Which of 11 crystals of space group P-4m2 that contain nitrogen has an isotopically pure lattice thermal conductivity at 300 K of 98.51 W/(m K), within 2.00 W/(m K)? We calculate the isotopically pure lattice thermal conductivity at 300 K for one candidate at a time with PBEsol in VASP 6.6.1.

The mean atomic mass is already known for each candidate and is listed below.

\begin{tabular}{lr}
\hline
candidate & mean atomic mass (u) \\
\hline
ScGa5N6 & 39.80 \\
GaAl3N4 & 25.84 \\
ScAl2Ga3N6 & 32.68 \\
YInN2 & 57.94 \\
ScAlGa2N4 & 33.43 \\
ScAl5N6 & 21.99 \\
Al3GaAs2N2 & 41.07 \\
InBN2 & 38.41 \\
YScN2 & 40.47 \\
ScAlN2 & 24.99 \\
Al2Ga3InN6 & 38.50 \\
\hline
\end{tabular}

Looking at earlier results for crystals of space group P-4m2 that contain nitrogen, a higher mean atomic mass usually comes with a lower isotopically pure lattice thermal conductivity at 300 K. The search makes use of this. The search opens with ScGa5N6, and its isotopically pure lattice thermal conductivity at 300 K is 80.39 W/(m K). That is too low, so we turn to a crystal with a lower mean atomic mass: ScAlGa2N4, whose mean atomic mass is 33.43 u. It gives 62.69 W/(m K). Here the trend fails: ScAlGa2N4 lands further from the target, so factors other than the mean atomic mass must play a part. The search goes on. Since the result is below the target, the next candidate should have a lower mean atomic mass. We pick ScAlN2 (24.99 u), which gives 83.52 W/(m K). Since the result is below the target, the next candidate should have a lower mean atomic mass. We pick ScAl5N6 (21.99 u), which gives 98.80 W/(m K). So this crystal is the one sought, found in four runs.